At which biaxial strain in the (0001) plane does the volume per atom of Hf2Pt2Se7S (P3m1) come to 21.998 Å³, within 0.030 Å³? This is determined here by calculations with PBE+D3(BJ), carried out in VASP. Only the settings -0.75, 0, +0.75 and +1.5 % were available for the runs.

We start at +0.75 %, where the calculation yields 22.368 Å³. At this point the result is too high. It is known that stretching a crystal usually gives it more volume. This points the search toward 0 %, where the value is 22.173 Å³. A straight line through the last two runs reaches the target at about −0.67 %. The nearest available setting is −0.75 %, which gives 21.980 Å³. The result lies within the tolerance, and the search is complete after three runs.